# The transverse speed of sound of crystals that contain chlorine: a screening

Among 11 crystals that contain chlorine, we look for one that reaches a transverse speed of sound of 1.55 km/s, within 0.07 km/s, calculating each candidate with PBE in VASP 6.6.1.

We know the volume per atom of each candidate from earlier calculations, and the table shows these values.

```
candidate          structure  volume per atom (Å³)
CsKICl                   R3m                45.132
Na4BrCl3              I4/mmm                24.096
Ca6SbPCl6             P4/mmm                28.623
CsCdI2Cl                Pmmm                39.200
CsPbCl3     cubic perovskite                37.352
Rb2WCl6                Fm-3m                29.480
Li2CdCl4              spinel                22.284
NaLiCl2               P4/mmm                20.361
Li2ClF                P4/mmm                13.201
CsRbHfCl6              F-43m                32.879
Cs2AgAsCl6             Fm-3m                29.460
```

Earlier results for crystals that contain chlorine show that those with a larger volume per atom mostly have a lower transverse speed of sound, and this guides the choice of the next candidate. Starting with CsCdI2Cl, we find a transverse speed of sound of 1.37 km/s. Too low, so we pick a crystal with a smaller volume per atom, namely CsPbCl3 at 37.352 Å³. It yields 1.55 km/s. The crystal thus fulfils the condition, and the search ends after two runs.